Using LAMMPS with EAM, surface energy is calculated candidate by candidate to find which of 11 films that contain palladium reaches 1.758 J/m² within 0.040 J/m². As a starting point, the table below gives the mean nearest-neighbour distance of each candidate from earlier calculations.

| candidate | crystal structure | film | mean nearest-neighbour distance (Å) |
|---|---|---|---|
| CoNi2Pd(010) | C2/m | 3.9 Å | 2.470 |
| NiAg2Pd(110) | Pmmm | 9.1 Å | 2.638 |
| TiAgPd2(100) | Pmmn | 9.2 Å | 2.775 |
| NiPd(10-10) | R-3m | 3.9 Å | 2.495 |
| Fe3CoNiPd(010) | Amm2 | 7.3 Å | 2.503 |
| Pd2Pt7(0001) | P-31m | 13.5 Å | 2.722 |
| FePd(11-20) | R-3m | 8.0 Å | 2.581 |
| Fe3NiPdPt(010) | Amm2 | 3.7 Å | 2.535 |
| FeCoPd2(110) | Pmmm | 6.6 Å | 2.598 |
| Ag3Pd(111) | Cu3Au type | 4.7 Å | 2.732 |
| AuPd2(001) | Cmcm | 5.9 Å | 2.725 |

Earlier results for films that contain palladium indicate that those with a larger mean nearest-neighbour distance mostly have a lower surface energy, which is used to guide the search.

1. First in line is TiAgPd2(100), with a surface energy of 1.322 J/m².
2. Next is NiAg2Pd(110), whose mean nearest-neighbour distance of 2.638 Å is smaller. Its result is 1.150 J/m².
3. The result for NiAg2Pd(110) moved away from the target, against the rule of thumb, so mean nearest-neighbour distance is not the only factor. The search continues. Since the value is too low, CoNi2Pd(010) is tried next, having a smaller mean nearest-neighbour distance of 2.470 Å. It yields 1.978 J/m².
4. A straight line through the last two results puts the target at a mean nearest-neighbour distance of about 2.515 Å. Closest among those left is Fe3CoNiPd(010) (2.503 Å), which gives 1.724 J/m².

This crystal is the one sought, and the search ends after four runs.